A maximum gap near the Fermi level of 2.438 eV, to within 0.090 eV, is sought among 15 point defects in crystals that contain aluminium. One candidate at a time is calculated with PBEsol in VASP 6.6.1.

The distance to the site's neighbours of each candidate is known from earlier calculations and is listed in the following table.

| candidate | crystal structure | defect | mean distance to neighbours (Å) |
|---|---|---|---|
| Al7Sb3As2P2 | R3m | Si-doped, cell of 42 atoms | 2.440 |
| ScAl2InO6 | R3 | Ga-doped, cell of 40 atoms | 1.993 |
| AlB2N3 | I-4m2 | Si-doped, cell of 30 atoms | 1.751 |
| ScAl4InN6 | Cm | Sn-doped, cell of 36 atoms | 2.076 |
| Al5BN6 | R3 | Pb-doped, cell of 48 atoms | 2.261 |
| AlGa3P4 | P-42m | As-doped, +2.4% biaxial strain in the (001) plane, cell of 32 atoms | 2.447 |
| MgAlInO4 | R3m | Ti-doped, cell of 28 atoms | 1.942 |
| Al6SbAs4P | C222 | 6.25% Te | 2.694 |
| Sc2Al2InN5 | C2/m | S-doped, cell of 30 atoms | 2.422 |
| AlGa2InO6 | R3 | Hg-doped, cell of 40 atoms | 2.286 |
| CaLaAlO4 | I4mm | Ge-doped, cell of 35 atoms | 1.861 |
| Al6SbAsP4 | Cm | Si-doped, cell of 36 atoms | 2.409 |
| AlGaCu2O4 | P-3m1 | Sn-doped, cell of 32 atoms | 2.081 |
| Na2LiAlH6 | Fm-3m | Zn-doped, cell of 40 atoms | 1.873 |
| AlInB4N6 | Cm | Zn-doped, cell of 36 atoms | 1.945 |

For point defects in crystals that contain aluminium, a smaller maximum gap near the Fermi level has mostly been found together with a larger distance to the site's neighbours in earlier results, and candidates are chosen on this basis.

The first crystal calculated is Hg-doped AlGa2InO6, with a maximum gap near the Fermi level of 2.019 eV. Since the result is too low, a smaller distance to the site's neighbours is required. The candidate Sn-doped AlGaCu2O4 (2.081 Å) gives 0.639 eV. Contrary to the rule of thumb, the result for Sn-doped AlGaCu2O4 moved away from the target. The distance to the site's neighbours is therefore not a sufficient guide, and the search is continued. As the value lies below the target, Si-doped AlB2N3 is selected, having a smaller distance to the site's neighbours of 1.751 Å. It gives 3.008 eV. By a straight line through the last two points, the target lies near a distance to the site's neighbours of 1.830 Å. Ge-doped CaLaAlO4, with 1.861 Å, comes closest and gives 2.959 eV. As the value lies above the target, Ga-doped ScAl2InO6 is selected, having a larger distance to the site's neighbours of 1.993 Å. It gives 3.381 eV. With Ga-doped ScAl2InO6, the distance to the target increases, so the distance to the site's neighbours cannot be the only relevant quantity. The search is carried on. Since the result is too high, a larger distance to the site's neighbours is required. The candidate Sn-doped ScAl4InN6 (2.076 Å) gives 2.490 eV. This crystal is accordingly taken as the one that was looked for, and no further crystals are examined.